This search seeks the strain along [100] under uniaxial stress for which the transverse strain of CaGaPt (Pnma) equals 0.613 % within 0.060 %. All runs are r2SCAN calculations in the unnamed code. Only the settings -2, -1, +1 and +2 % are available for calculation.

At +1 %, the first run yields -0.306 %. The search has so far given a value that is too low. We used the fact that a crystal that is stretched in one direction usually shrinks across it to choose the next setting. That setting is -2 %. The result is 0.632 %. The target is met within the tolerance. The search ends with this run. An interpolation between the runs gives about -1.94 % for exactly 0.613 %.